### Which strain along [111] under uniaxial stress brings the transverse strain of ScAl2 (cubic Laves) to a set value?

Which strain along [111] under uniaxial stress gives ScAl2 (cubic Laves) a transverse strain of 0.13 %, to within 0.03 %? Runs with PET-OMAD-S in UPET settle the question. Only the settings -1.5, -0.75, +0.75 and +1.5 % are available for runs.

The first run, at +1.5 %, gives -0.32 %. The current value is too low. From physics we know that a crystal that is stretched in one direction usually shrinks across it, so +0.75 % is the sensible next choice. It yields -0.17 %. A straight line through the two latest points meets the target at roughly -0.75 %. At -0.75 %, the nearest setting, the result is 0.15 %. The run at -0.75 % gives 0.15 %, close enough to 0.13 %. You stop here after three runs.

All runs from the steps above appear in the next table, in the order in which they were made.

| strain (%) | transverse strain (%) |
|---|---|
| 1.5 | -0.32 |
| 0.75 | -0.17 |
| -0.75 | 0.15 |